Crystals of space group Pm-3m with a given bulk modulus

For 9 crystals of space group Pm-3m, the question is which one has a bulk modulus of 61.7 GPa within 2.0 GPa. Runs use MACE-MPA-0+D3(BJ) with MACE, one crystal at a time. For each candidate, the mean nearest-neighbour distance is known from earlier calculations:

\begin{tabular}{lr}
\hline
candidate & mean nearest-neighbour distance (Å) \\
\hline
CaSn3S4 & 2.88 \\
Ca3GeO & 2.56 \\
Sr3ZnO4 & 2.50 \\
Ca3SiO & 2.55 \\
CaSn3Se3S & 2.96 \\
Ca3ZnO4 & 2.34 \\
Ba4TeSe3 & 3.35 \\
CaSn3Se4 & 2.98 \\
K8SeO3 & 2.88 \\
\hline
\end{tabular}

Within crystals of space group Pm-3m, earlier data link a larger mean nearest-neighbour distance with a lower bulk modulus in most cases. This guides the choice, and the rule is not applied beyond crystals of space group Pm-3m.

Starting with Ba4TeSe3, the calculated bulk modulus is 40.1 GPa.

Below target, so a smaller mean nearest-neighbour distance is needed. CaSn3Se4, at 2.98 Å, gives 54.0 GPa.

The next candidate, CaSn3S4, has a smaller mean nearest-neighbour distance of 2.88 Å and gives 61.5 GPa.

This crystal is the one sought, and the search ends after three runs.